Calculations with r2SCAN in VASP 6.6.1 locate the shear strain between [11-20] and [1-100] that brings the band gap of Fe3RuC4 (R3) to 0.29 eV, within 0.01 eV. Structures had previously been relaxed with PBEsol. Values exist only at 0, +1.12, +2.25 and +3.38 %, with no intermediate settings.

Run one, at 0 %, gives 0.32 eV. With the first run at the end of the range already too high, the remaining candidates lie on one side. Of these, +2.25 % comes next and gives 0.29 eV. The result matches the target of 0.29 eV within the tolerance, so the search ends after two runs.